### In search of the right share of Al replaced by Sc: the mean nearest-neighbour distance of AlN (wurtzite)

The aim here is to find the share of Al replaced by Sc at which AlN (wurtzite) attains a mean nearest-neighbour distance of 2.04 Å, to within 0.01 Å. The answer comes from calculations with PET-OMAD-S, run in UPET. Within this study, a crystal can be computed at 0, 25, 50, 75 and 100 % only.

The first run, at 25 %, gives 1.91 Å. The result is too low. To learn which way the value moves, a second calculation is made at 75 %, which returns 2.04 Å. With this result inside the tolerance, the search is complete after two runs.